The task is to pick out, from 14 crystals of four elements, one that has an effective electron mass of 0.34 mₑ within 0.04 mₑ. We calculate the effective electron mass for a single candidate at a time with PBE, run in Quantum ESPRESSO.

Before we start, it helps to look at what earlier calculations tell us. The following table gives the minimum direct gap for each candidate.

\begin{tabular}{lrr}
\hline
candidate & structure & minimum direct gap (eV) \\
\hline
BaSc2B2O7 & R32 & 4.268 \\
MgGa4CdO8 & F-43m & 2.197 \\
Sc5AlIn2N8 & P3m1 & 1.536 \\
K2BiSbO6 & R3 & 1.657 \\
ScIn3Cu4O8 & C2/m & 0.719 \\
Ba2Zr2N3F3 & P-4m2 & 1.797 \\
LaLu2ScO6 & P3m1 & 3.854 \\
CaSn2PbO6 & P4/mmm & 2.111 \\
Zn2WMoO8 & I-4 & 3.031 \\
BaCa2Ti3O9 & Cmmm & 2.065 \\
ZrHfGe2O8 & Cm & 3.138 \\
NaLiAs2F12 & R-3m & 4.797 \\
GeSnTeSe & R3m & 0.415 \\
Y2ScAlO6 & Cm & 3.844 \\
\hline
\end{tabular}

For crystals of four elements, earlier results suggest that a larger minimum direct gap usually goes together with a larger effective electron mass. This gives us a useful hint about which candidate to try next. To get started, we calculate LaLu2ScO6 and obtain 1.65 mₑ. The result is too high. Following our rule, we turn to GeSnTeSe, which has a smaller minimum direct gap of 0.415 eV, and obtain 0.35 mₑ. That is close enough to 0.34 mₑ, which makes this crystal the one we wanted. We needed two runs to find it.